Ti4CN (I-4m2): solving for the strain along [100] under uniaxial stress at a given volume per atom

For Ti4CN (I-4m2), which strain along [100] under uniaxial stress brings the volume per atom to 12.798 Å³, within 0.010 Å³? Each trial is a PBEsol calculation in GPAW. The available settings are -2, -1, 0, +1 and +2 %. There are no runs at any other setting.

At 0 %, the result is 12.723 Å³.

The value so far is too low. Since stretching a crystal usually gives it more volume, the next setting to try is +1 %, on the side that this points to. It gives 12.796 Å³.

Inside the tolerance. The search finishes after two runs.